Using PBE in VASP, we search for the strain along the line at right angles to a shortest lattice vector under uniaxial stress at which the electron affinity of SnSeS (single layer) lies within 0.01 eV of 5.36 eV. We are restricted to the settings 0, +0.75, +1.5 and +2.25 %, and no other runs can be performed.

Starting at 0 %, we find 5.30 eV. The value from the first run, made at an extreme setting, is too low. Because no setting lies further out on that side, the search must turn toward the others, and the next run, with +0.75 %, gives 5.33 eV. From a linear estimate through the last two runs, the target should lie near +1.50 %. The closest setting on offer is +1.5 %, which gives 5.37 eV. That is close enough to 5.36 eV to meet the tolerance, and the search is therefore finished.